## Tuning the mean nearest-neighbour distance of TiBrN (Pmmn) by biaxial strain in the (001) plane

For TiBrN (Pmmn), the biaxial strain in the (001) plane giving a mean nearest-neighbour distance of 2.1893 Å, within 0.0020 Å, is located through PBE+D3(BJ) calculations in VASP. The answer must come from runs at -1.5, -0.75, 0, +0.75 and +1.5 %, since these are the only settings that can be computed.

The first run, at 0 %, gives 2.1989 Å. The current value is too high, and stretching a crystal usually moves its atoms apart. The search therefore moves to -1.5 %. The result there is 2.1790 Å. From a straight line through the last two points, the target lies near -0.72 %. At -0.75 %, the nearest setting, the result is 2.1888 Å. This is close enough to 2.1893 Å. The search is complete.